Using VASP 6.6.1 with HSEsol, a series of runs for CdSe (zinc blende) was made to locate the thickness of a film with (110) faces that gives a minimum direct gap of 2.0 eV to within 0.1 eV. Before these calculations, the structures had been relaxed with PBE. Runs are restricted to 4.4, 6.6, 8.8 and 11 Å.

A value of 2.7 eV is obtained in the first run, at 4.4 Å.

Here the opening run sat at a limit of the range and came out too high. The search therefore turns to the remaining side, where 6.6 Å gives 2.3 eV.

Still short of the target, the search continues further on at 8.8 Å, where the result is 2.2 eV.

The last step went in the right direction but not far enough, so the next run is at 11 Å, which gives 2.0 eV.

With this value inside the tolerance, the search is complete.